# Density of HfTiNb2O8 (Cmm2) as a function of biaxial strain in the (010) plane

The runs below seek the biaxial strain in the (010) plane at which HfTiNb2O8 (Cmm2) has a density of 6.122 g/cm³, within 0.030 g/cm³. All of them were carried out with MACE-MPA-0 in MACE. Because runs are possible only at 0, +1.5, +3 and +4.5 %, any setting outside this list lies beyond what the data set can address.

A first calculation at +3 % returns 5.940 g/cm³. The value so far was too low, and since stretching a crystal usually lowers its density, the search moved to +1.5 %, which gave 6.067 g/cm³.

That step moved toward the target without reaching it. Going further in the same direction, the run at 0 % gives 6.198 g/cm³. No setting met the tolerance. 0 % and +1.5 % are neighbouring settings whose results lie on either side of the target of 6.122 g/cm³, but neither comes close enough. The closer of the two is +1.5 %, with 6.067 g/cm³, and a straight line between the two results reaches the target at about +0.9 %.